The task is to find the thickness of a film with (100) faces at which the minimum direct gap of RbLiSe (P4/nmm) reaches 2.234 eV, within 0.020 eV. This is determined by calculations with vdW-DF-C09 in SIESTA. All calculations used geometries relaxed beforehand with PBEsol. Calculations are available only at the following settings: 6.8, 11.4, 16 and 20.5 Å.

The search starts at 16 Å, with a result of 2.307 eV. This is above the target. Since one run does not show which direction to take, a second run is made at 6.8 Å. It gives 2.021 eV. The runs at 6.8 Å and 16 Å enclose the target. The intermediate setting 11.4 Å gives 2.242 eV. The result is within the tolerance, so no further runs are needed. Total: three runs.